**Finding a target electron affinity among films that contain oxygen**

r2SCAN calculations in the unnamed code are used to find, among 13 films that contain oxygen, one with an electron affinity of 1.630 eV. A result within 0.100 eV counts as a match. Candidates are calculated one by one.

The table lists the band gap of each candidate, taken from earlier calculations.

| candidate | crystal structure | film | band gap (eV) |
|---|---|---|---|
| SrBiClO2(100) | Cmcm | 8.5 Å | 2.055 |
| LiSbO3(11-20) | R-3 | 10.4 Å | 2.845 |
| HfO2(100) | P4_2/nmc | 14.1 Å | 4.381 |
| ScInCu2O4(11-20) | P-3m1 | 8.1 Å | 0.744 |
| AlGaTeO6(100) | P-42_1m | 6.9 Å | 1.780 |
| Na2LiRh3O6(010) | C2/m | 9.4 Å | 0.182 |
| LaClO(100) | P4/nmm | 12.4 Å | 4.569 |
| SiO2(100) | rutile | 10.6 Å | 5.622 |
| Sc2TiSiO7(010) | Cm | 8.7 Å | 4.360 |
| Li2GeO3(100) | Cmc2_1 | 14.5 Å | 4.501 |
| RuWO4(001) | P-42_1m | 5.7 Å | 0.790 |
| HfGeO4(101) | I4_1/a | 13.2 Å | 4.130 |
| CdO(10-10) | wurtzite | 15.7 Å | 0.413 |

Earlier results for films that contain oxygen show that a larger band gap mostly goes with a smaller electron affinity. This guides the choice of candidates.

The search starts with CdO(10-10). The result is 5.258 eV. This is too high. A crystal with a larger band gap is next: LaClO(100), with 4.569 eV. It gives 1.314 eV. A linear estimate from the last two results gives a band gap of about 4.236 eV. The closest remaining candidate is HfGeO4(101), at 4.130 eV. The result is 2.330 eV. Linear estimate from the last two results: band gap of about 4.432 eV. Nearest remaining candidate: HfO2(100), at 4.381 eV. Result: 1.637 eV. The crystal meets the target. No further candidates are needed.